The task was to find the share of C replaced by N that brought the density of NbC (rock salt) to 7.778 g/cm³, within 0.030 g/cm³. Calculations were done with PBE in VASP. The available runs covered 0, 25, 50, 75 and 100 % and no other settings.

At 50 %, the first result was 7.979 g/cm³.

The value was above the target, and the direction was not yet known, so we tried 75 % next. This gave 8.103 g/cm³.

A straight line through the last two runs reached the target at about 9 %. The nearest available setting was 0 %, which gave 7.733 g/cm³.

With the target between the values at 0 % and 50 %, the next choice was 25 %. This gave 7.860 g/cm³.

The search ended without a match. 0 % and 25 % were adjacent settings whose results bracketed 7.778 g/cm³, yet both fell outside the tolerance. 0 % came closest with 7.733 g/cm³. Linear interpolation put the target at roughly 9 %.